## Selecting among crystals of three elements by maximum zone-centre phonon frequency without LO shift

The aim is to find, among 13 crystals of three elements, a crystal whose maximum zone-centre phonon frequency without LO shift comes to 857.4 cm⁻¹ within 20.0 cm⁻¹. The maximum zone-centre phonon frequency without LO shift of one candidate at a time is calculated with PBEsol in VASP. The table below gives the mean atomic mass of each candidate, which was already known before the search began.

| candidate | structure | mean atomic mass (u) |
|---|---|---|
| SiGeO4 | P2_12_12 | 27.5 |
| BaAgBi | P6_3/mmc | 151.4 |
| Al2InN3 | P3m1 | 35.1 |
| CrBO3 | R-3c | 22.2 |
| LaCo2B2 | I4/mmm | 55.7 |
| RbBrF6 | R-3 | 34.9 |
| LaAsO4 | I4_1/a | 46.3 |
| Lu2Zr2O7 | Fd-3m | 58.6 |
| Mg2AsCl | R3m | 39.7 |
| AgRu2W | Heusler | 123.5 |
| SiGe5N8 | R-3m | 35.9 |
| LiAlGe | half-Heusler | 35.5 |
| CaLa2S4 | I-42d | 63.7 |

For crystals of three elements, earlier results show that the mean atomic mass and the maximum zone-centre phonon frequency without LO shift mostly move in opposite directions, with a higher mean atomic mass usually meaning a lower maximum zone-centre phonon frequency without LO shift. This pattern guided which candidates were tried.

A first calculation, for BaAgBi, returns 129.7 cm⁻¹. That result is too low, so the next candidate is a crystal with a lower mean atomic mass: CaLa2S4, whose mean atomic mass is 63.7 u. It gives 287.1 cm⁻¹. To bring the value up, the search turns to CrBO3, which has a lower mean atomic mass of 22.2 u. Its result is 1239.2 cm⁻¹. The last two results, joined by a straight line, point to a mean atomic mass of about 38.8 u. Since Mg2AsCl comes nearest among those left, with 39.7 u, it is calculated next and gives 324.1 cm⁻¹. A linear estimate from the last two results suggests a mean atomic mass of about 29.5 u. Among the crystals not yet calculated, SiGeO4 is the closest, at 27.5 u, and its result is 840.0 cm⁻¹. With this the search ended, since this crystal meets the target of 857.4 cm⁻¹, after five runs in total.